Finding a wanted band gap among crystals that contain tellurium

In this section I look among 9 crystals that contain tellurium for one whose band gap is 2.376 eV, to within 0.060 eV. Each candidate was calculated in turn with PBE+D3, using GPAW. I did not relax the structures with the method used for the properties but beforehand, with PBEsol.

For each candidate the mean atomic mass is already known. It is listed in the following table.

| candidate | mean atomic mass (u) |
|---|---|
| Tl4TeC2S (R3m) | 125 |
| Cd2SnTeSe2 (P-3m1) | 105 |
| MgCd2Te3 (Immm) | 105 |
| Cd2TeS (Cm) | 96 |
| CaTe (rock salt) | 84 |
| Zn6Te3SeS2 (P-4m2) | 77 |
| MgTe (P6_3mc) | 76 |
| Ga2In2Te3Se (Pmm2) | 104 |
| Cd4TeS3 (Cm) | 84 |

In earlier results for crystals that contain tellurium, the mean atomic mass and the band gap have mostly moved in opposite directions, a higher mean atomic mass going with a smaller band gap. I follow this trend in picking the next candidate.

1. A first calculation, for Cd2SnTeSe2, gives 0.000 eV.
2. This is too low, so I turned to a crystal with a lower mean atomic mass: MgTe, whose mean atomic mass is 76 u. It gives 2.345 eV.

This is the crystal I was looking for, so the search ends here, after two runs.